# Target mean nearest-neighbour distance for Mg4SiGe (P4/mmm): search over thickness of a film with (101) faces

This search targets a mean nearest-neighbour distance of 2.722 Å, within 0.001 Å, for Mg4SiGe (P4/mmm), varying the thickness of a film with (101) faces. All runs use r2SCAN in the unnamed plane-wave code. Runs can be performed at 3.6, 7.2, 10.9 and 14.5 Å, and at no other setting.

Run 1 is made at 7.2 Å and gives 2.709 Å. This is below the target, and a single run does not show which way to go, so a second run is made at 3.6 Å. It gives 2.700 Å.

Since the result moved away from the target, the next setting, 10.9 Å, lies on the other side. It gives 2.713 Å. Not far enough yet, though in the right direction. At 14.5 Å, further along, the result is 2.721 Å. This meets the target within the tolerance. In total, four runs were needed.